For ZnS (P6_3mc) we set out to find the biaxial strain in the (10-10) plane at which its density reaches 4.137 g/cm³, within 0.005 g/cm³, by calculation with Stillinger-Weber in LAMMPS. Our runs are restricted to -1.6, -0.8, 0, +0.8 and +1.6 %, which means any answer must come from among these points.

The first run, at 0 %, gave 4.096 g/cm³. Since stretching a crystal usually lowers its density, and the value found so far was too low, the search shifted to -0.8 %, where the result was 4.122 g/cm³. Drawing a straight line through the two most recent results puts the target near -1.26 %. We therefore chose -1.6 %, which is as close as the settings allow, and found 4.146 g/cm³. With the neighbouring settings -1.6 % and -0.8 % bracketing the target of 4.137 g/cm³ but neither result within the tolerance, the search concluded without success. Of the two, -1.6 % came nearest, at 4.146 g/cm³. Linear interpolation between them gives an estimate of about -1.30 %.